Finding the biaxial strain in the (010) plane at which Nb2O5 (Pbam) reaches a target density

The density of Nb2O5 (Pbam) is to be brought to 3.468 g/cm³, within 0.009 g/cm³. The required biaxial strain in the (010) plane is found by runs with PET-OMat-S, done in UPET. No settings other than -0.75, 0, +0.75 and +1.5 % can be used for the runs.

First, 0 % is tried. It gives 3.440 g/cm³. The present value is too low. The side to search is set by a known relation: stretching a crystal usually lowers its density. Accordingly −0.75 % is used. It yields 3.484 g/cm³. The target of 3.468 g/cm³ is bracketed by −0.75 % and 0 %. These settings are neighbours, so nothing lies between them. Neither result is within the tolerance. −0.75 % gives the closest value, 3.484 g/cm³. The estimate from a straight line between the two is about −0.48 %.